The question was at which pressure the lattice parameter a of MgZnO2 (Cm) reached 11.572 Å, within 0.010 Å. We answered it with PBEsol calculations in VASP. Runs were possible only at 0, 2, 4 and 6 GPa.

First we tried 0 GPa. That gave 11.710 Å.

The current value was too high. The next step followed from the fact that pressure usually shortens the lattice parameters. We chose 2 GPa. It gave 11.642 Å.

The linear estimate from the last two runs was about 4.1 GPa. The nearest setting we could use was 4 GPa. There the value was 11.573 Å.

The target was 11.572 Å, and this result fell within the tolerance. The search ended.

All runs described above are collected here, in the order in which they were done.

| pressure (GPa) | a (Å) |
|---|---|
| 0 | 11.710 |
| 2 | 11.642 |
| 4 | 11.573 |